**Determination of the share of O replaced by Se that gives MgO (rock salt) the required reflectance at 589 nm**

Calculations with r2SCAN (shifted to the ωB97X gap) in VASP are carried out at several settings of share of O replaced by Se in order to determine where the reflectance at 589 nm of MgO (rock salt) reaches 11.14 %, within 0.40 %. Runs can be carried out at 0, 25, 75 and 100 % only.

At 25 %, the starting point, the calculation returns 6.20 %.
This is too low. Since a single run does not show in which direction to move, a second run is made at 0 %, giving 3.96 %.
Fitting a straight line to the two most recent runs gives an estimate of about 80 %. The nearest setting that can be used is 75 %, where the result is 9.75 %.
From the last two points, a linear estimate puts the target at roughly 93 %. Using 100 %, the nearest available setting, the calculation gives 11.16 %.
The deviation from 11.14 % is within the tolerance. The search is therefore complete after four runs.